# Screening of crystals of space group Cm for a set band gap

Which of 12 crystals of space group Cm has a band gap of 0.60 eV, within 0.08 eV? The band gap is calculated with r2SCAN in VASP 6.6.1, one candidate at a time. All calculations start from structures relaxed with rev-vdW-DF2.

The mean atomic mass of each candidate is already known and is listed below.

\begin{tabular}{lr}
\hline
candidate & mean atomic mass (u) \\
\hline
ZnSnO2 & 54.02 \\
ZnGeSn2O4 & 54.93 \\
MoPbSe2S2 & 87.54 \\
AlGaBN3 & 24.92 \\
AlGaBSb3 & 78.80 \\
CuGeSn2O4 & 54.70 \\
ZnPb3O4 & 93.87 \\
Nb2W2Te7S & 123.23 \\
MgSnO2 & 43.75 \\
Mo4Te7S & 109.09 \\
GeSn7O8 & 64.47 \\
Mg2GePbO4 & 49.05 \\
\hline
\end{tabular}

Earlier results for crystals of space group Cm show that those with a higher mean atomic mass mostly have a smaller band gap, and this guides the choice.

First, GeSn7O8 is calculated, giving 1.59 eV. Too high. Next comes ZnPb3O4, whose mean atomic mass is higher at 93.87 u, and it gives 1.09 eV. From a linear estimate through the last two results, the target lies near a mean atomic mass of 122.68 u. The closest remaining candidate is Nb2W2Te7S, at 123.23 u, giving 0.00 eV. A straight line through the last two results puts the target at a mean atomic mass of about 107.07 u. Of those left, Mo4Te7S comes nearest (109.09 u), and it gives 0.65 eV. This matches the target of 0.60 eV within the tolerance, and after four runs the crystal sought has been found.